## Screening crystals of four elements by effective electron mass

Among 10 crystals of four elements, which one reaches an effective electron mass of 0.12 mₑ, within 0.01 mₑ? Calculations with PBEsol in VASP go through them one at a time.

Each candidate's minimum direct gap is available from earlier work, summarised here:

```
candidate           minimum direct gap (eV)
AlIn3Cd2O8 (R-3m)                       1.2
K2NaGaAs2 (Ibam)                        0.9
Na3Li3I2Cl4 (P2/m)                      3.0
Al2GaInSb4 (Pmm2)                       0.5
Ca2HfSnO6 (Amm2)                        3.3
ZrTiGe2O6 (I4mm)                        2.6
Cd2GeSnO6 (R3)                          0.8
ScGaCu2S4 (I-42m)                       1.2
Zn3HgSe2S2 (P3m1)                       0.7
Lu2MgHfO6 (R3)                          4.5
```

In earlier results for crystals of four elements, a larger effective electron mass mostly came with a larger minimum direct gap, so the minimum direct gap serves as a guide. We start with Ca2HfSnO6. Its effective electron mass comes out at 0.38 mₑ. Above target. Next is AlIn3Cd2O8, chosen for its smaller minimum direct gap (1.2 eV), and it gives 0.19 mₑ. The result is above the target. Moving to a smaller minimum direct gap, we try Zn3HgSe2S2 (0.7 eV), which gives 0.08 mₑ. A linear estimate from the last two results points to a minimum direct gap of about 0.9 eV. The closest remaining candidate is K2NaGaAs2 (0.9 eV), which gives 0.12 mₑ. This is the crystal we were looking for, found after four runs.